### Screening crystals of space group P-62m for a target minimum direct gap

Which of 11 crystals of space group P-62m has a minimum direct gap of 1.156 eV, within 0.050 eV? The candidates were calculated one at a time with PBE in GPAW 26.7.0 to answer this.

Earlier calculations give the volume per atom of every candidate, and these values are collected in the following table.

| candidate | volume per atom (Å³) |
|---|---|
| NaS | 22.864 |
| Mg4PI5 | 35.884 |
| Cs5AgSe3 | 47.772 |
| NaSrP | 25.672 |
| Cs5NaSe3 | 48.102 |
| Ba2NaLiSb2 | 34.191 |
| Rb5NaSe3 | 42.650 |
| K5AgSe3 | 37.655 |
| NaO | 12.796 |
| K5LiSe3 | 36.106 |
| BaCl2 | 30.163 |

The choice of candidates was guided by a trend seen earlier for crystals of space group P-62m: where the volume per atom is larger, the minimum direct gap is mostly smaller.

1. Starting with BaCl2, the calculation yields 4.592 eV.
2. Since the result lies above the target, the next candidate has a larger volume per atom. It is Cs5NaSe3, at 48.102 Å³, and it gives 1.180 eV.

The value is close enough to 1.156 eV to identify this crystal as the one sought, after two runs.